For Nb2SeS3 (single layer), we ask which biaxial strain in its plane gives a film height of 3.18 Å, with a tolerance of 0.01 Å, and answer it with PBEsol runs in GPAW. Runs can be performed at 0, +1.2, +2.4 and +4.8 %, but not at any intermediate setting.

We start at 0 %, which gives 3.28 Å. The first run used an end setting of the range and gave a value that is too high, so only settings on one side remain. We therefore continue with +2.4 %, which gives 3.23 Å.

A straight line through the last two runs reaches the target at about +4.8 %. The nearest available setting, +4.8 %, gives 3.18 Å. This is within the tolerance, so the search ends here after three runs.